Task: find which of 13 crystals that contain tin has a band gap of 3.27 eV within 0.10 eV, calculating the band gap with LAK in VASP for one candidate at a time. All structures had been relaxed with r2SCAN first. Each candidate's mean atomic mass is known beforehand and given below.

| candidate | structure | mean atomic mass (u) |
|---|---|---|
| NiCu2Sn | Heusler | 76.12 |
| Ca2HfSnO6 | C2/m | 47.34 |
| Ag3Sn | Imm2 | 110.58 |
| Sn5Te4 | I4/mmm | 122.66 |
| HfSnO4 | P2_1/c | 60.20 |
| Ge2SnO6 | C2/c | 40.00 |
| Mg4SnSe3S2 | R-3m | 51.70 |
| NiCuAg4Sn2 | Pm | 98.89 |
| SnSiO4 | Pc | 35.13 |
| VSn3O8 | Immm | 44.59 |
| Lu3InPt3Sn2 | Amm2 | 162.49 |
| Cs2GeSnBr6 | P4/mmm | 93.66 |
| GeSn3Pb4 | P2 | 157.19 |

Guide: for crystals that contain tin, earlier results show a smaller band gap mostly where the mean atomic mass is higher. The first run, for Mg4SnSe3S2, gives 1.39 eV. Too low. Next is SnSiO4, whose mean atomic mass is lower (35.13 u). Result: 3.47 eV. A linear estimate places the target near a mean atomic mass of 36.72 u. Of the remaining candidates, Ge2SnO6 (40.00 u) is closest and yields 3.29 eV. This is the crystal sought. The search took three runs.